Which of the 11 crystals of space group P-3m1 has a formation energy of -0.2467 eV/atom, within 0.0400 eV/atom, is found by calculating candidates in turn with r2SCAN+D3(BJ) in VASP. Previous calculations provide the volume per atom of all candidates. They are collected in the following table.

```
candidate,volume per atom (Å³)
ZrTi3Se8,22.717
Bi4Sb2Se3,30.073
SbS,25.518
Bi4SeS,29.966
TaMoS4,18.672
WTeSe,22.907
TiReS4,18.517
ZrSnS4,22.801
BeS,15.585
HfTaSe4,23.519
TaNbS4,19.533
```

Earlier results for crystals of space group P-3m1 show that those with a larger volume per atom mostly have a higher formation energy. This guides the choice of the next candidate.

TiReS4 is calculated first and gives -0.9165 eV/atom.

Too low, so a larger volume per atom is chosen: SbS, at 25.518 Å³. Result: -0.2358 eV/atom.

This crystal meets the target -0.2467 eV/atom within the tolerance, so it is the one sought. The search ends after two runs.